Here is how I searched the 9 sheets that contain bismuth for one with an electron affinity of 4.487 eV, to within 0.050 eV. Each electron affinity was calculated separately with LDA in GPAW 26.7.0. I should add that the structures used here had already been relaxed with PBE+D3(BJ). Each candidate's band gap was already available from earlier calculations, and the table below lists them.

```
candidate,form,band gap (eV)
BiAsN2F2,2 layers,2.167
YBiI6,2 layers,2.852
BiSbTeSe2,"turned 180°, Se over Sb",0.509
BiBr3,single layer,2.843
BiSbSe3,"parallel, Se over Se",0.402
Bi4Te4SeS,single layer,0.929
Bi2S3,"turned 180°, S over S",0.821
BiClO,single layer,2.548
Bi2Sb4Te9,single layer,0.757
```

Earlier results for sheets that contain bismuth show that those with a larger band gap mostly have a smaller electron affinity, and I used this to guide the choice. For BiSbTeSe2, the first one I calculated, the result was 5.043 eV. This was too high, which called for a larger band gap. I chose Bi4Te4SeS at 0.929 eV, and the result was 4.512 eV. That matches 4.487 eV, so this crystal is the one the search was after.